This section locates the pressure at which the calculated lattice parameter a of TlPbI3 (cubic perovskite) equals 6.14 Å, within 0.02 Å. All runs use PBE in GPAW. Runs can be carried out only at 0, 2, 4 and 6 GPa, with no intermediate settings.

The first run, at 4 GPa, gives 5.98 Å. The value obtained so far is too low. It is known that pressure usually shortens the lattice parameters, so the search moves to 2 GPa and obtains 6.13 Å. No further adjustment is required, as this result meets the tolerance.